The question here is which thickness of a film with (110) faces sets the minimum direct gap of GaSb (zinc blende) to 0.58 eV, within 0.03 eV, and we answer it with LDA calculations in VASP 6.6.1. Calculations are possible at 4.3, 8.6, 12.8 and 17.1 Å and at no intermediate or further settings.

The search begins at 4.3 Å, where the result is 1.22 eV. A first result above the target at the outermost setting leaves only one direction open. The search therefore turns to 8.6 Å and finds 0.97 eV. The last step goes the right way but not far enough, so we continue to 17.1 Å and obtain 0.56 eV. The value falls within the tolerance, and the search concludes here.